The aim is a maximum zone-centre phonon frequency without LO shift of 676.0 cm⁻¹ for BeS (wurtzite), within 6.0 cm⁻¹. The pressure required is searched for with PBEsol in VASP 6.6.1. No settings other than 0, 5, 10 and 20 GPa were considered in the runs.

A first run at 20 GPa gives 731.7 cm⁻¹. The first run was made at the extreme setting and gave a value that is too high, so only settings on one side remain. The next run, at 5 GPa, gives 644.1 cm⁻¹.

A linear estimate from the last two runs places the target at about 10.5 GPa, so the nearest available setting, 10 GPa, is used. It gives 675.7 cm⁻¹. The target of 676.0 cm⁻¹ is met at 10 GPa, with 675.7 cm⁻¹, after three runs.

The complete sequence of runs is given in the table below.

| pressure (GPa) | max. phonon at Γ, no LO shift (cm⁻¹) |
|---|---|
| 20 | 731.7 |
| 5 | 644.1 |
| 10 | 675.7 |